### Oxygen vacancies: crystal with a given defect formation energy

We seek, among 12 oxygen vacancies, one whose defect formation energy is 3.352 eV within 0.090 eV, calculating the defect formation energy of one candidate at a time with r2SCAN+D3(BJ) in VASP 6.6.1.

Outward shift of the neighbours of the candidates, from earlier calculations:

| candidate | crystal structure | defect | mean outward shift of neighbours (Å) |
|---|---|---|---|
| BiC2O3 | C2/m | O vacancy (1-fold site), cell of 35 atoms | −0.269 |
| AgNO2 | Imm2 | O vacancy, cell of 31 atoms | −0.366 |
| ZnCdH4O4 | P2/m | O vacancy (3-fold site), cell of 29 atoms | −0.904 |
| BaP2H4O4 | Ccce | O vacancy, cell of 43 atoms | −0.215 |
| As3H5O10 | P-1 | O vacancy (site 2 of 5), cell of 35 atoms | −0.951 |
| BiClO | P4/nmm | O vacancy, cell of 23 atoms | −0.025 |
| Hg2SO4 | P2/c | O vacancy (site 1 of 2), cell of 27 atoms | −0.316 |
| SbOF | Pnma | O vacancy, cell of 23 atoms | −0.067 |
| HfO2 | CdI2 type | O vacancy, cell of 26 atoms | 0.012 |
| MgSn3O4 | I4mm | O vacancy, cell of 31 atoms | −0.024 |
| CdSn5O6 | Pmm2 | O vacancy (site 4 of 4), cell of 23 atoms | −0.119 |
| Nb2PdS3O3 | Cm | O vacancy (site 2 of 3), cell of 26 atoms | −0.031 |

For oxygen vacancies, earlier results indicate that outward shift of the neighbours and defect formation energy mostly rise together: a larger outward shift of the neighbours usually means a higher defect formation energy. The next candidate is picked on this basis.

The first candidate is the O vacancy in As3H5O10. Its defect formation energy: 2.852 eV.

The result falls short of the target. Next: the O vacancy in ZnCdH4O4, whose outward shift of the neighbours is larger (−0.904 Å). Result: 3.410 eV.

This crystal is the one sought, and the search ends.